### The minimum direct gap of Ti3SnO8 (C2/m) as a function of biaxial strain in the (001) plane

My aim in this section is to find the biaxial strain in the (001) plane at which Ti3SnO8 (C2/m) attains a minimum direct gap of 1.723 eV, to within 0.006 eV. The calculations were done with PBEsol, using GPAW 26.7.0. I did not relax the structures with the method used for the properties but beforehand, with LDA. Calculations are available only at the following settings: -1.2, 0, +1.2 and +2.4 %.

I started the search at 0 %, where the value comes out as 1.736 eV.

As the value is too high and its dependence on the setting is not yet known, I made a second run at -1.2 %. It gives 1.802 eV.

That step moved the value away from the target. The next run was therefore on the other side, at +1.2 %, and gives 1.706 eV.

No setting meets the tolerance. The target of 1.723 eV lies between the results for 0 % and +1.2 %, two neighbouring settings, but neither comes close enough. The nearer of the two is 0 %, with 1.736 eV, and a straight line between the two results reaches the target at about +0.5 %.

All of the runs discussed so far appear in the table that follows, in the order in which I performed them.

```
strain (%)  minimum direct gap (eV)
0                             1.736
-1.2                          1.802
1.2                           1.706
```